## Search over biaxial strain in the (001) plane for a given strain normal to the plane of W3Mo3B2P2 (Amm2)

The runs below seek the biaxial strain in the (001) plane at which W3Mo3B2P2 (Amm2) has a strain normal to the plane of 1.880 %, within 0.200 %. All of them were carried out with PBEsol in VASP 6.6.1. The settings available for runs are -2, -1, +1 and +2 %, and each run uses exactly one of them.

The search begins at -1 %, where the result is 0.826 %.

The value so far was too low, and since a crystal that is stretched in a plane usually gets thinner across it, the search moved to -2 %, which gave 1.822 %.

This is within the tolerance of the target, so the search ended here after two runs.